Using PBE in VASP 6.6.1, we look through 9 crystals of space group Pc one by one for a minimum direct gap of 3.4 eV, within 0.1 eV. The table below lists the mean nearest-neighbour distance for each candidate, taken from earlier calculations.

| candidate | mean nearest-neighbour distance (Å) |
|---|---|
| ZrTiO4 | 1.9244 |
| ZrHfSe4 | 2.6560 |
| HfWO5 | 1.8924 |
| Cd2SiSnN4 | 1.9643 |
| Cd2SiGeN4 | 1.9185 |
| ZrSnO4 | 2.0535 |
| ZrWN2O2 | 1.9796 |
| HfSiO4 | 1.7793 |
| HfCd2SiN4 | 1.9606 |

Among crystals of space group Pc, a larger mean nearest-neighbour distance has mostly gone with a smaller minimum direct gap in earlier results. We use this to choose the next candidate.

1. We start with Cd2SiSnN4, which gives 0.6 eV.
2. Since the value is too low, a crystal with a smaller mean nearest-neighbour distance comes next. That is HfWO5, at 1.8924 Å, and it yields 1.1 eV.
3. The result is too low. Choosing a smaller mean nearest-neighbour distance, we take HfSiO4, whose mean nearest-neighbour distance is 1.7793 Å, and get 4.2 eV.

The results gathered so far, together with the search rule, narrow the mean nearest-neighbour distance of the wanted crystal to between 1.7793 Å and 1.8924 Å. As there are no untried candidates in that range, the search ends here. The closest we got was HfSiO4's value of 4.2 eV.